# Finding a crystal with a chosen formation energy among crystals that contain tantalum

The question: which of 12 crystals that contain tantalum has a formation energy of −0.163 eV/atom, within 0.040 eV/atom? The formation energy is calculated with PBEsol in SIESTA 5.4.2, one candidate at a time.

Previous calculations already give one property for each candidate. That property is the volume per atom. The table shows it.

| candidate | volume per atom (Å³) |
|---|---|
| TiTaRu2 (P4/mmm) | 14.87 |
| TiTaSiGe (Pm) | 15.42 |
| TiTaNbAl5 (P4/mmm) | 16.03 |
| TaNbSi2 (R-3m) | 16.65 |
| TiTaSi2 (R-3m) | 16.30 |
| TaNbSiC (R3m) | 13.89 |
| Ta2I (C2/m) | 20.85 |
| Ta3CN2 (Amm2) | 11.47 |
| TaAl3 (I4/mmm) | 15.58 |
| HfTaSiC (R3m) | 14.47 |
| BaCaTa2O6 (P4/mmm) | 13.07 |
| Ta2NbAlCo8 (C2/m) | 11.94 |

We know something from earlier results. In crystals that contain tantalum, the formation energy is mostly higher when the volume per atom is larger. The search uses this.

We calculate TiTaSiGe first. Its formation energy is −0.520 eV/atom. Below the target, so we move to a larger volume per atom. TiTaSi2 (16.30 Å³) yields −0.322 eV/atom. Linear estimate from the last two results: volume per atom about 17.01 Å³. Closest remaining candidate TaNbSi2 (16.65 Å³) gives −0.182 eV/atom. This is the crystal we were looking for. Its result matches the target, −0.163 eV/atom.